Target: a reflectance at 589 nm of 27.52 % (tolerance 2.00 %) among 16 crystals of three elements. I run rev-vdW-DF2 in VASP 6.6.1 on one candidate after another.

I collect the band gap of each candidate from earlier calculations in the table below.

| candidate | structure | band gap (eV) |
|---|---|---|
| ScFeO3 | P4mm | 0.6 |
| LaFeO3 | P4mm | 0.7 |
| SiPb5O8 | P-1 | 2.0 |
| Bi2TeSe2 | R-3m | 0.5 |
| GePb5O8 | P-1 | 2.1 |
| B2PN | Amm2 | 0.3 |
| PdGeO3 | C2/m | 0.6 |
| Ge3SnO6 | R3 | 2.9 |
| Ga2PN | Amm2 | 0.0 |
| CdGeSe | P3m1 | 0.0 |
| SiSbTe3 | R-3 | 0.3 |
| GeSnO3 | R-3 | 2.7 |
| SnPb5O8 | P-1 | 2.3 |
| AgAuS2 | C2/m | 0.0 |
| SiSbS3 | R-3 | 0.8 |
| NbAlF8 | Amm2 | 4.2 |

Earlier results for crystals of three elements show that those with a larger band gap mostly have a lower reflectance at 589 nm. I use this to choose the next candidate.

1. Run 1 is GeSnO3, giving 16.98 %.
2. Too low, so next a crystal with a smaller band gap: SiPb5O8, at 2.0 eV. It gives 27.77 %.

That is the one. I stop here.